Band gap of ZrSi4GeN8 (R3m) as a function of biaxial strain in the (11-20) plane

For ZrSi4GeN8 (R3m), the biaxial strain in the (11-20) plane is varied until the band gap is within 0.005 eV of 1.380 eV. The runs use PBE in Quantum ESPRESSO. No runs can be made at settings other than -1, 0, +1 and +2 %.

A first run at 0 % yields 1.364 eV. Too low so far. To find out which way to go, a second run is made at -1 %, with the result 1.377 eV. With this result the target of 1.380 eV is met within the tolerance, after two runs in total.